The question here is which of 11 crystals that contain gallium has a formation energy of -0.2640 eV/atom, within 0.0400 eV/atom, where the formation energy is calculated with PBEsol in Quantum ESPRESSO one candidate at a time. From previous calculations we already know the volume per atom of each candidate. These values are listed here.

```
candidate           volume per atom (Å³)
Nb6AlGa (Pm-3)                    16.875
AlGaInP3 (P3m1)                   21.932
Be2AlGaIr4 (R-3m)                 12.213
GaB3P4 (P-43m)                    13.486
GaIn2As3 (I-4m2)                  26.340
Ga3In2As5 (R3m)                   24.903
Al2Ga2Sb3As (Fmm2)                27.180
YSc3GaInN6 (Cm)                   11.718
Y2Sc2GaInN6 (C2)                  12.281
GaIn3As4 (Cm)                     26.761
ScGaIn2O6 (R3)                    11.551
```

The choice is guided by a pattern seen in earlier results for crystals that contain gallium: a larger volume per atom mostly comes with a higher formation energy. For GaIn2As3, the first candidate, the calculation yields -0.2164 eV/atom. That is too high, so a crystal with a smaller volume per atom is next: Ga3In2As5, whose volume per atom is 24.903 Å³. It gives -0.2391 eV/atom. This crystal therefore fulfils the search, which ends after two runs.